Objective: find the pressure at which the maximum zone-centre phonon frequency without LO shift of SiC (zinc blende) reaches 815.29 cm⁻¹ within 2.00 cm⁻¹. Each run is a PBE calculation in Quantum ESPRESSO 7.5. Runs are available only at the following settings: 0, 2.5, 5, 7.5 and 10 GPa.

At 5 GPa, the calculated value is 797.27 cm⁻¹. The value is too low, and the direction of change is not yet known. A second run at 7.5 GPa gives 806.78 cm⁻¹.

A straight line through the last two runs reaches the target at about 9.7 GPa. The nearest available setting is 10 GPa, which gives 816.03 cm⁻¹. This is within the tolerance, and the search ends.

Runs, in chronological order:

| pressure (GPa) | max. phonon at Γ, no LO shift (cm⁻¹) |
|---|---|
| 5 | 797.27 |
| 7.5 | 806.78 |
| 10 | 816.03 |